This section searches 9 crystals that contain niobium for a density of states near the Fermi level of 1.106 states/eV per atom, with a tolerance of 0.030 states/eV per atom. We compute the density of states near the Fermi level of one candidate after another with vdW-DF-cx in SIESTA. The starting point is the volume per atom of each candidate, which earlier calculations supply as follows.

| candidate | volume per atom (Å³) |
|---|---|
| TaNbTe3S (P3m1) | 24.832 |
| NbPt2S6 (C2/m) | 18.880 |
| NbAs (WC type) | 17.527 |
| ZrTa2Nb2N5 (R-3m) | 10.908 |
| NbMo2 (Fmmm) | 16.119 |
| NbN (WC type) | 10.780 |
| NbSeS (P-3m1) | 20.226 |
| BaCaNb2O6 (Fm-3m) | 13.263 |
| NbVSi2 (Immm) | 14.323 |

For crystals that contain niobium, previous results indicate that volume per atom and density of states near the Fermi level mostly rise together, so that a larger volume per atom points to a higher density of states near the Fermi level. This serves as a guide in the search.

We take NbVSi2 first and obtain a density of states near the Fermi level of 0.629 states/eV per atom. This result is too low, so we turn to a crystal with a larger volume per atom: NbSeS, whose volume per atom is 20.226 Å³. It gives 0.921 states/eV per atom. The last two results, joined by a straight line, point to a volume per atom of about 23.966 Å³. Of the candidates left, TaNbTe3S (24.832 Å³) comes closest, and its calculation returns 1.105 states/eV per atom. This is the crystal the search looks for, and the search ends after three runs.